We search 14 crystals of four elements for a band gap of 1.357 eV, allowing 0.100 eV either way. One candidate at a time, the band gap is calculated with PBE in FLEUR. The structures used here come from an earlier relaxation with PBEsol. We already know the mean atomic mass of all candidates, as the following table shows.

| candidate | mean atomic mass (u) |
|---|---|
| AgBiSCl2 (Cmcm) | 84 |
| RbLuMg4Sb4 (P2/m) | 84 |
| BaIn2AgIr (I4mm) | 133 |
| Sr2TlAsCl2 (P-6m2) | 88 |
| ScInCdO4 (R3m) | 48 |
| Mg2SiGeO6 (R3) | 25 |
| CuAuPdSn (P3m1) | 121 |
| In4AgAuSn4 (C2) | 124 |
| BaMgFeH6 (F-43m) | 25 |
| AlGaAsP (Pmm2) | 51 |
| MgScPtSi (P6_3mc) | 73 |
| HfTi2SiO8 (Pmmm) | 36 |
| Hf2Si2SeS (P4mm) | 87 |
| Ba2ScNbO6 (Fm-3m) | 51 |

Earlier results show that, for crystals of four elements, the band gap is mostly smaller where the mean atomic mass is higher. This is the rule we use to pick candidates.

The first candidate is BaMgFeH6, and its band gap comes out at 1.498 eV. We are too high, which points to a crystal with a higher mean atomic mass. With 36 u, HfTi2SiO8 fits, and it gives 1.379 eV. This is the crystal we were looking for.